## Finding the biaxial strain in the (0001) plane that gives Bi2TeI (R-3m) a set density

UPET calculations with PET-MAD-S 1.6+D3(BJ) guide the search. The target is a density of 7.460 g/cm³ for Bi2TeI (R-3m), within 0.010 g/cm³. We vary the biaxial strain in the (0001) plane. The runs exist for -3.6, -2.4, -1.2 and 0 %, and for no other settings.

The first run, at 0 %, gives 7.379 g/cm³. Physics points the way here: stretching a crystal usually lowers its density. With the value too low, we pick -2.4 %. The result is 7.541 g/cm³. Fit a straight line to the last two points. It predicts the target at about -1.2 %. At -1.2 %, the nearest setting, we obtain 7.460 g/cm³. Target met: -1.2 % yields 7.460 g/cm³. This takes three runs.